# Search over biaxial strain in the (0001) plane for a given strain normal to the plane of B2PN (R3m)

This search varies the biaxial strain in the (0001) plane for B2PN (R3m). The target strain normal to the plane is 0.7 %, within 0.1 %. Each run is a calculation with PET-MAD-S 1.6 in UPET. The available settings are -2, -1, +1 and +2 %. No other setting can be run.

The first run, at +2 %, gives -0.6 %.

The value is too low. We know that a crystal that is stretched in a plane usually gets thinner across it. So we move to -1 %. The result is 0.3 %.

A straight line through the last two runs reaches the target at about -2.3 %. The nearest available setting is -2 %. It gives 0.7 %.

The result is close enough to the target. No further run is needed.